What pressure brings the change in volume per atom of WMoSe2S2 (P3m1) to −2.27 %, within 0.20 %? This was settled by calculations with GFN1-xTB, using tblite. Calculations are restricted to the settings 0.5, 1, 1.5 and 2 GPa, and no others can be run.

At 0.5 GPa, the first run gave −0.93 %.
Since the first run already used an extreme setting and its value came out too high, the search could only continue in one direction. The next run was made at 1.5 GPa, which gave −2.57 %.
Since the target falls between the results at 0.5 GPa and at 1.5 GPa, 1 GPa was taken next, lying between them. It gave −1.78 %.
The search ended without a suitable setting. The results for 1 GPa and 1.5 GPa, which are neighbours among the available settings, enclose the target of −2.27 %, yet both lie outside the tolerance. 1.5 GPa comes closest, at −2.57 %, and linear interpolation between the two gives about 1.31 GPa for the target.